The task is to find the pressure that brings the density of CoNiPt2Si2 (R3m) to 11.580 g/cm³, within 0.030 g/cm³, using r2SCAN in VASP 6.6.1. Our options for the calculation are 0, 3, 6 and 12 GPa. Any answer has to be one of these.

The first run, at 0 GPa, gives 10.960 g/cm³. With the value too low, and given that pressure raises the density, the next setting to try is 6 GPa. It gives 11.284 g/cm³. Put a straight line through the last two results and it crosses the target around 11.5 GPa. The closest setting on offer is 12 GPa, which gives 11.578 g/cm³. So we are within the tolerance of the target and can stop here.

Below is every run from the steps above, kept in the order they happened.

| pressure (GPa) | density (g/cm³) |
|---|---|
| 0 | 10.960 |
| 6 | 11.284 |
| 12 | 11.578 |